RbZn4As3 (P4/mmm): adjusting biaxial strain in the (001) plane to reach a chosen volume per atom

Task for RbZn4As3 (P4/mmm): tune the biaxial strain in the (001) plane until the volume per atom hits 22.01 Å³, within 0.02 Å³. All runs use PBEsol in VASP. The only settings we can calculate are -0.5, 0, +0.5 and +1 %.

The run at 0 % gives 21.83 Å³. The value so far is too low. Since stretching a crystal usually gives it more volume, the next run moves to +0.5 %, which gives 21.95 Å³.

The value moves toward the target but does not reach it, so we go further to +1 %: 22.06 Å³. The available settings offer no match. +0.5 % and +1 % are neighbours whose results enclose 22.01 Å³, and both miss it by more than the tolerance. The nearest is +1 %, which gives 22.06 Å³, and a straight line between the results crosses the target near +0.77 %.